I search for the biaxial strain in the (001) plane that gives MnIr3 (P6_3/mmc) a density of 19.27 g/cm³ (tolerance 0.05 g/cm³), calculating with PET-OMat-S in UPET. My calculations are restricted to -2, -1, 0, +1 and +2 %, so the answer has to come from those runs.

Starting point: 0 %, giving 19.02 g/cm³.

The last result is too low, and stretching a crystal usually lowers its density. I therefore chose −2 % as the next setting. Result: 19.58 g/cm³.

The linear estimate from the last two runs is about −0.9 %. Nearest setting available: −1 %. Result: 19.29 g/cm³.

This is close enough to 19.27 g/cm³, and the search ends.